Control of volume per atom in MgB2 (P6/mmm) by uniaxial strain along z

In this example, runs with PBE in the unnamed plane-wave code are made at different settings of uniaxial strain along z until the volume per atom of MgB2 (P6/mmm) lies within 0.02 Å³ of 9.77 Å³. Calculations are available only at the following settings: -3, -2.5, -2, -1.5, -1, -0.5, 0, +0.5, +1, +1.5, +2, +2.5 and +3 %.

Starting at 0 %, the calculation gives 9.62 Å³. The value so far is too low. Since stretching a crystal usually gives it more volume, the next setting is +3 %, which gives 9.91 Å³. A linear estimate gives about +1.55 %. The next run uses the nearest available setting, +1.5 %, and yields 9.77 Å³. This meets the target of 9.77 Å³ within the tolerance. The search is complete.